The question here is which biaxial strain in the (0001) plane gives Ba3FeN3 (P6_3/m) a density of 5.879 g/cm³, within 0.020 g/cm³. We calculate the density with PBEsol, using VASP. Only the settings -4.5, -3, -1.5 and 0 % are open to us for calculations.

The first run, at 0 %, gives 5.531 g/cm³. The current value is too low, and stretching a crystal usually lowers its density. The next setting is therefore -3 %. It returns 5.757 g/cm³. We fit a straight line to the last two runs and find the target at roughly -4.6 %. Running at -4.5 %, the nearest available setting, gives 5.878 g/cm³. The search stops here, with three runs in total, because this value matches 5.879 g/cm³ closely enough.